### Finding the pressure that gives Ti3Co3SiGe2 (P-6) the wanted volume per atom

At which pressure does the volume per atom of Ti3Co3SiGe2 (P-6) reach 12.279 Å³, within 0.040 Å³? I ran PET-OMAD-S calculations in UPET to find out. Calculations were possible at 0, 4, 8 and 12 GPa, and at no other settings.

At 4 GPa the result is 12.740 Å³.

The value so far is too high. Since pressure lowers the volume per atom, the next run goes to 12 GPa, which gives 12.268 Å³.

Close enough to the target of 12.279 Å³. Done after two runs.